Which strain along [001] under uniaxial stress gives Ti3MoN2 (Imm2) a volume per atom of 12.58 Å³, within 0.02 Å³? Runs with r2SCAN in VASP settle the question. Calculations are available only at the following settings: -1.5, 0, +1.5 and +3 %.

A first run is made at 0 %. It gives 12.47 Å³. The value so far is too low. Since stretching a crystal usually gives it more volume, the next run uses +3 %, which gives 12.69 Å³. By a linear estimate, the target lies at about +1.5 %. The next run uses the nearest available setting, +1.5 %, and gives 12.58 Å³. The result meets the target of 12.58 Å³ within the tolerance, so no further run is needed. The search took three runs.